This search goes through 12 crystals that contain rhenium to find one with a maximum zone-centre phonon frequency without LO shift of 620.43 cm⁻¹ within 20.00 cm⁻¹. Candidates are calculated one by one using PBEsol in GPAW.

We start from the mean nearest-neighbour distance of each candidate, which earlier calculations provide. The table shows the values.

```
candidate     structure  mean nearest-neighbour distance (Å)
ReB2           P6_3/mmc                               1.9517
AlRe2            I4/mmm                               2.6273
LuAlNiRe          F-43m                               2.7148
TaRe2            I4/mmm                               2.7184
Ni2ReSi         Heusler                               2.4860
ReC2           P6_3/mmc                               2.1074
Co2ReSi         Heusler                               2.4810
ReW                Cmmm                               2.6922
PtRe               Pmma                               2.6882
PtReSb     half-Heusler                               2.6643
ZnRe2            I4/mmm                               2.6079
GaCo2Re         Heusler                               2.5216
```

The choice is guided by what earlier results show for crystals that contain rhenium: where the mean nearest-neighbour distance is larger, the maximum zone-centre phonon frequency without LO shift is mostly lower.

We start with PtRe, which gives 186.76 cm⁻¹.

Since the result is too low, the next candidate should have a smaller mean nearest-neighbour distance. We take ReC2 (2.1074 Å) and get 625.46 cm⁻¹.

This is the crystal we were looking for, so the search stops here.